Calculations with PBEsol, run in the unnamed plane-wave code, are used to locate the strain along [010] under uniaxial stress at which the volume per atom of LiNbO3 (C2/m) comes to 12.071 Å³, with a tolerance of 0.007 Å³. Calculations are available at -0.5, 0, +0.5 and +1 % and at no other settings.

The first run, at -0.5 %, gives 11.926 Å³. So far the result is too low. It is known that stretching a crystal usually gives it more volume, and this points the search toward 0 %. The value there is 11.969 Å³.

Fitting a straight line to the last two runs gives an estimate of about +1.19 % for the target. With +1 % as the nearest available setting, the result is 12.071 Å³. Here the result agrees with the target of 12.071 Å³ to within the tolerance, and the search closes after three runs.

In the table below, the runs are listed once more, in the order in which they were performed.

| strain (%) | volume per atom (Å³) |
|---|---|
| -0.5 | 11.926 |
| 0 | 11.969 |
| 1 | 12.071 |